### Setting the band gap of ZnGeN2 (R-3m) by varying the biaxial strain in the (10-10) plane

The aim is a band gap of 0.965 eV for ZnGeN2 (R-3m), within 0.010 eV. The biaxial strain in the (10-10) plane required is searched for with r2SCAN in VASP. Relaxation of the structures had been carried out beforehand with PBEsol. No settings other than 0, +0.5, +1 and +1.5 % were considered in the runs.

The search is started at +0.5 %, which gives 1.180 eV. The value exceeds the target, but the direction of change cannot be told from a single run. A further run at +1 % gives 1.091 eV. A straight line through the last two runs reaches the target at about +1.71 %. The nearest available setting, +1.5 %, gives 0.963 eV. With this, the tolerance is satisfied. In total, three runs were made.